## Picking one of the crystals that contain phosphorus by its band gap

I looked for a crystal among 13 crystals that contain phosphorus whose band gap is 1.075 eV to within 0.090 eV, computing one at a time with LAK in VASP 6.6.1. The structures were relaxed with PBEsol beforehand.

Candidates and their known mean atomic mass:

```
candidate         mean atomic mass (u)
AgP2 (P2_1/c)                       57
Al5As2P3 (R3m)                      38
Ga4SbAs2P (Amm2)                    73
GaIn2P3 (Cm)                        65
BaPd2SbP (Cmm2)                    101
LiMnPO4 (P-42c)                     22
Al4Sb2PN (R3m)                      50
AlB3P2N2 (R3m)                      19
TiWPS (P-6m2)                       74
Al2PN (P3m1)                        25
TaNbP2 (P-6)                        84
Al3As2P (P6_3mc)                    44
WP2 (C2/m)                          82
```

For crystals that contain phosphorus, previous calculations show mean atomic mass and band gap mostly moving in opposite directions: a higher mean atomic mass, a smaller band gap. The choice follows from that.

First up: LiMnPO4, giving 2.827 eV. Too high. A higher mean atomic mass should help, so Ga4SbAs2P (73 u) comes next and yields 0.479 eV. By a linear estimate the target needs a mean atomic mass of about 60 u. I ran AgP2 (57 u), the nearest remaining, and got 1.078 eV. So this one matches 1.075 eV, and the search ends here.